Search over thickness of a film with (100) faces for a chosen mean nearest-neighbour distance of ZnGeN2 (Pna2_1)

I want to know at which thickness of a film with (100) faces the mean nearest-neighbour distance of ZnGeN2 (Pna2_1) reaches 1.8162 Å, within 0.0030 Å. I answer this with PBEsol calculations in GPAW 26.7.0. The available runs cover 5.4, 8.2, 10.9 and 13.6 Å and nothing in between.

My first calculation is at 10.9 Å. It gives 1.8604 Å. The value is too high. With a single run I cannot tell the direction, so I make a second run at 13.6 Å, which gives 1.8698 Å. Since the last step took the value away from the target, I go to 8.2 Å instead. It gives 1.8449 Å. The last step went the right way but not far enough, so I go further, to 5.4 Å. It gives 1.8155 Å. That is within the tolerance, so I ended the search here after four runs.